Selecting from films that contain cobalt by density of states near the Fermi level

Using PBEsol in VASP, we calculate the density of states near the Fermi level of 10 films that contain cobalt one at a time until we find one that reaches 1.16 states/eV per atom within 0.02 states/eV per atom.

Before starting, we list the mean nearest-neighbour distance of each candidate, which is known from earlier calculations.

| candidate | crystal structure | film | mean nearest-neighbour distance (Å) |
|---|---|---|---|
| CoSi(110) | CsCl type | 5.8 Å | 2.34 |
| Fe2CoNi(100) | Pmma | 7.0 Å | 2.44 |
| Ti4Co5Si6(110) | – | 9 Å, Ti at the surface | 2.29 |
| CoNiPd(11-20) | P3m1 | 6.5 Å | 2.39 |
| TiTaAl3Co(010) | Amm2 | 5.6 Å | 2.55 |
| Co3PdPt2O6(010) | C2/m | 12.7 Å | 1.89 |
| TiCoSi(100) | Pnma | 6.1 Å | 2.28 |
| Co3Pd2(001) | – | 8 Å, Pd at the surface | 2.44 |
| ZnCo(11-20) | WC type | 5.1 Å | 2.36 |
| FeCoB2(100) | Pmn2_1 | 6.0 Å | 1.92 |

Within films that contain cobalt, earlier results show that a higher density of states near the Fermi level is mostly found together with a larger mean nearest-neighbour distance, and we let this guide the choice.

We start with Co3PdPt2O6(010), whose density of states near the Fermi level comes out as 0.38 states/eV per atom.

Since the value is too low, the search turns to a larger mean nearest-neighbour distance, choosing Co3Pd2(001) (2.44 Å). It gives 1.18 states/eV per atom.

With this result inside the tolerance, we have found the crystal we were looking for.